# Locating a crystal of a given formation energy among crystals of space group Cm

We ask which of 13 crystals of space group Cm has a formation energy of -0.50 eV/atom, within 0.04 eV/atom, and calculate the formation energy one candidate at a time with PBEsol in VASP. The table lists the mean atomic mass of each candidate, which is already known.

```
candidate       mean atomic mass (u)
Al6SbN5                           29
Sn9C                             108
BaSrHN                            60
MnInO3                            44
TaNbAs4                           96
Al2GaCd3Bi3Te3                   123
In6Sb2AsP3                        92
TaWMo2As6                        101
Al3Ga2As2P3                       46
ScGaBN3                           28
Mg3Zn6Cd3Se4S8                    57
Al2In2As3P                        67
Ga5InAs6                          76
```

Among crystals of space group Cm, a higher mean atomic mass mostly goes with a higher formation energy, according to earlier results. The search uses this to pick the next candidate.

ScGaBN3 comes first and gives -0.90 eV/atom. The value falls short, so we move to Mg3Zn6Cd3Se4S8, with a higher mean atomic mass of 57 u. It returns -0.84 eV/atom. Too low. The next candidate, Al2In2As3P, has a higher mean atomic mass (67 u) and yields -0.32 eV/atom. A linear estimate from the last two results suggests a mean atomic mass of about 64 u. Among those left, BaSrHN is nearest, at 60 u. Its result is -0.65 eV/atom. The search rule, applied to the results so far, puts the mean atomic mass of the wanted crystal between 60 u and 67 u. No remaining candidate has a mean atomic mass in that window, so the screening stops here. The nearest value comes from BaSrHN, with -0.65 eV/atom.